Target band gap for ZnHgS2 (R3m) and the share of Hg replaced by Mg that yields it

The band gap of ZnHgS2 (R3m) depends on the share of Hg replaced by Mg. Which share of Hg replaced by Mg gives 2.735 eV, within 0.200 eV? GLLB-SC calculations in GPAW are used to find out. Structures were relaxed with r2SCAN before these calculations. Runs are available only at 0, 25, 50, 75 and 100 %.

Run 1 at 0 % gives 1.234 eV. Since the first value was too low and came from an end setting, the search can only move one way. It moves to 50 %, which gives 2.416 eV. A linear estimate from the last two runs puts the target at about 63 %. The next run is at 75 %, the nearest setting. Result: 3.253 eV. The search ends without a match. 50 % and 75 % are neighbours, and 2.735 eV falls between their results. Neither is close enough. Closest: 50 % at 2.416 eV. Linear interpolation puts the target near 60 %.